### Finding the thickness of a film with (001) faces that gives ZrO2 (I4_1/amd) the wanted minimum direct gap

At what thickness of a film with (001) faces does ZrO2 (I4_1/amd) reach a minimum direct gap of 3.27 eV, within 0.01 eV? To find out, I run calculations with PW91 in VASP 6.6.1. All structures had first been relaxed using PBE. For reference, the settings that can be run are 8.1, 10.8, 13.5 and 16.2 Å. Values in between cannot be computed directly.

The run at 16.2 Å comes out at 3.21 eV. The value from the first run, taken at an end of the range, was too low. The settings left to try all lie on the same side of it. Of these, 13.5 Å is next, with a result of 3.24 eV.

Closer, but not there yet. I continue to 10.8 Å and get 3.27 eV. This meets the target of 3.27 eV within the tolerance, which ends the search.